Out of 12 crystals that contain zirconium, the goal is one with a formation energy of -2.4110 eV/atom, within 0.1000 eV/atom. Candidates are calculated one after another with PBE in GPAW 26.7.0.

The table below gives the known mean atomic mass of each candidate.

| candidate | mean atomic mass (u) |
|---|---|
| ZrTa2Si4Ge2 (C2) | 79 |
| ZrTiPb2O6 (R3m) | 65 |
| ZrNbC2 (P4/mmm) | 52 |
| Zr2HfTiO8 (P-4m2) | 45 |
| Zr3Te2S (R32) | 93 |
| Ba3ZrTi2O9 (Pmm2) | 50 |
| Zr2HfTiO8 (I-4) | 45 |
| ZrSn2 (Fddd) | 110 |
| ZrTa2SiO8 (P-4m2) | 51 |
| ZrHf5C2N4 (Cmmm) | 89 |
| Zr3Ge3N8 (C2) | 43 |
| ZrSi (Cmmm) | 60 |

Looking at earlier results for crystals that contain zirconium, the ones with a higher mean atomic mass mostly show a higher formation energy, so the mean atomic mass serves as a guide in the choice.

The first candidate is Zr2HfTiO8 (I-4), and its formation energy comes out at -3.3116 eV/atom.

We are below the target, so I chose ZrSi, which has a higher mean atomic mass (60 u). The calculation gives -0.5730 eV/atom.

A straight line through the last two results puts the target at a mean atomic mass of about 50 u. Of the remaining candidates, Ba3ZrTi2O9 comes nearest (50 u), and it gives -3.1335 eV/atom.

A linear estimate from the last two results suggests a mean atomic mass of about 53 u. Among those left, ZrNbC2 is closest with 52 u. Its result is -0.7832 eV/atom.

The result is above the target, so I moved to a crystal with a lower mean atomic mass, namely ZrTa2SiO8 (51 u). That gives -2.4303 eV/atom.

So this crystal is the one, found after five runs.